Finding the biaxial strain in the (001) plane at which SiGeO4 (P2_1) reaches a target density

At which biaxial strain in the (001) plane does the density of SiGeO4 (P2_1) reach 3.18 g/cm³, within 0.01 g/cm³? This question is answered by calculations with PBEsol in VASP 6.6.1. Runs are available at -1.6, -0.8, 0, +0.8 and +1.6 % and at no other settings.

A first calculation is made at +1.6 %. The result is 2.99 g/cm³. Because the current value is too low and stretching a crystal usually lowers its density, the setting is moved accordingly. The run at 0 % gives 3.09 g/cm³.

According to a straight line through the last two points, the target lies at roughly -1.44 %. At -1.6 %, the nearest available setting, the value is 3.18 g/cm³. This result lies within the tolerance of the target, and the search ends here.